**Which of the films that contain silver has the wanted ionisation energy**

Which of 8 films that contain silver has an ionisation energy of 5.0 eV, within 0.1 eV? Candidates are calculated one at a time with PBE in GPAW 26.7.0.

Known band gaps of the candidates, taken from earlier calculations:

| candidate | crystal structure | film | band gap (eV) |
|---|---|---|---|
| ZnAg2SiSe4(100) | I-4 | 6.0 Å | 1.604 |
| NaAg4Br5(100) | C2/m | 6.0 Å | 1.210 |
| Ag2S(010) | Cmcm | 7.4 Å | 1.831 |
| AgSnTeSe(11-20) | R3m | 8.4 Å | 0.242 |
| GaAgSbCl(11-20) | R3m | 8.7 Å | 1.490 |
| Ag2O(111) | Pn-3m | 5.6 Å | 0.687 |
| Ag2CO3(001) | P2_1/m | 15.0 Å | 0.786 |
| AgBiS(010) | Pnma | 4.4 Å | 0.485 |

Previous data on films that contain silver link a larger band gap to a higher ionisation energy in most cases, and that steers which candidate comes next.

For Ag2S(010), the first candidate, the calculated ionisation energy is 5.6 eV.

With the value too high, Ag2CO3(001) comes next for its smaller band gap of 0.786 eV, and it gives 6.1 eV.

This goes the wrong way, with Ag2CO3(001) further from the target than the previous candidate. More than band gap matters here, and the search carries on. With the value too high, AgSnTeSe(11-20) comes next for its smaller band gap of 0.242 eV, and it gives 5.0 eV.

The search ends with AgSnTeSe(11-20), which gives 5.0 eV, close enough to 5.0 eV.